# Finding the strain along [1-100] under uniaxial stress at which SiO2 (P6_422) reaches a given band gap

The task is to find the strain along [1-100] under uniaxial stress for which the band gap of SiO2 (P6_422) equals 6.28 eV, allowing 0.01 eV. Runs are done with r2SCAN in VASP 6.6.1. We are restricted to 0, +1.5, +3 and +4.5 %. Any other setting cannot be run.

First run at +3 %: 6.21 eV. Too low so far, and one run does not show which way to move. Second run at 0 %: 6.29 eV. This is close enough to 6.28 eV, so the search ends here, after two runs. By interpolation between the runs, the setting for exactly 6.28 eV is about +0.37 %.